Finding the shear strain between [1-100] and [11-20] that gives BN (wurtzite) a chosen minimum direct gap

At which shear strain between [1-100] and [11-20] does the minimum direct gap of BN (wurtzite) reach 8.185 eV, within 0.010 eV? Calculations with PBEsol in Quantum ESPRESSO answer this. Runs can be made at 0, +1.12, +2.25 and +3.38 % only.

The first run is made at 0 %. The result is 8.210 eV. A result that is too high at an extreme setting leaves settings on one side only. The search therefore continued with +2.25 %. This run gave 8.016 eV. Since the target lies between the values at 0 % and +2.25 %, the next setting is +1.12 %. It yields 8.183 eV. This is within the tolerance, and the search ended. Exactly 8.185 eV would lie at about +1.04 %, interpolated between the runs.